A volume per atom of 28.695 Å³, within 0.700 Å³, is sought among 10 crystals of space group Imm2, calculating the candidates one by one with PET-OMAD-S in UPET. Each candidate's mean atomic mass, known beforehand, is given below.

| candidate | mean atomic mass (u) |
|---|---|
| In3As2N | 84.72 |
| Ti2RuMoN2 | 53.46 |
| SiGe5Sn4 | 86.61 |
| Hf2Ta2NbC5 | 87.18 |
| Al4GaIn2Sb7 | 89.97 |
| Si4SnC5 | 29.11 |
| SiGeSn | 73.14 |
| Lu2Sc2Ga2InN7 | 56.58 |
| In3BiTe4Se2 | 122.18 |
| TiNbVN3 | 38.96 |

Among crystals of space group Imm2, a higher mean atomic mass has mostly come with a larger volume per atom in earlier results, which guides the selection. The calculation for Lu2Sc2Ga2InN7, taken first, yields 11.402 Å³. The result is too low, which points to a higher mean atomic mass. The next candidate is therefore In3BiTe4Se2, with a mean atomic mass of 122.18 u, and it gives 28.368 Å³. This crystal matches the target, and the search ends here.